**Selecting from crystals that contain selenium by band gap**

Which of 11 crystals that contain selenium has a band gap of 0.84 eV, within 0.06 eV? We calculate the band gap candidate by candidate with PBEsol in FLEUR MaX-R8.1. A relaxation with r2SCAN precedes these calculations and fixes the structures. The candidates and their known mean atomic mass are:

| candidate | structure | mean atomic mass (u) |
|---|---|---|
| Ge7TeSe6 | C2/m | 79.27 |
| CdHg2TeSeS | Imm2 | 125.37 |
| Cd3TeSe2 | P-3m1 | 103.80 |
| GeSnSe4 | Cmmm | 84.54 |
| Ge2TeSe | Cm | 87.96 |
| InSe | Pnnm | 96.90 |
| Pb2TeSe | P2/m | 155.24 |
| Zn2BeSe2S | P3m1 | 54.96 |
| SrBi2Se6 | P-31m | 108.82 |
| AlSe | Pnnm | 52.98 |
| ZnCdSeS | Pmm2 | 72.21 |

Among crystals that contain selenium, a higher mean atomic mass has mostly gone together with a smaller band gap in earlier results, and the search makes use of this.

For SrBi2Se6, the first candidate, we obtain a band gap of 0.00 eV.

The result lies below the target. We move to a lower mean atomic mass and choose ZnCdSeS (72.21 u), which yields 0.84 eV.

This crystal is the one the search looks for, and the search ends after two runs.